## Screening crystals of space group Cmmm for a chosen formation energy

Among 11 crystals of space group Cmmm, we look for one whose formation energy equals -1.34 eV/atom to within 0.10 eV/atom. The formation energy is calculated with r2SCAN in VASP 6.6.1, one candidate after another.

Each candidate's mean nearest-neighbour distance is already available from earlier calculations, and the table below sets these values out.

| candidate | mean nearest-neighbour distance (Å) |
|---|---|
| NaLiTa2S6 | 2.51 |
| Co2NiRuSi8 | 2.31 |
| K2PbPBr | 2.99 |
| Mg6Te5Se | 2.87 |
| Sr3HfNb2O9 | 2.19 |
| ScSbO4 | 2.00 |
| WSiGe | 2.62 |
| Al4SbAs2P | 2.60 |
| HfNb5N6 | 2.18 |
| Ba3Co | 3.00 |
| MgAl2 | 2.89 |

Within crystals of space group Cmmm, earlier results show that a higher formation energy is mostly found together with a larger mean nearest-neighbour distance, and we let this guide the choice.

Beginning with Co2NiRuSi8, we find a formation energy of -0.38 eV/atom.

This is too high, so a crystal with a smaller mean nearest-neighbour distance is chosen next: ScSbO4, with a mean nearest-neighbour distance of 2.00 Å. It gives -2.61 eV/atom.

The straight line through the two most recent results reaches the target at a mean nearest-neighbour distance of about 2.18 Å. Choosing the nearest remaining crystal, HfNb5N6 with 2.18 Å, we find -1.31 eV/atom.

The result lies close enough to the target of -1.34 eV/atom, and this crystal is therefore the one sought.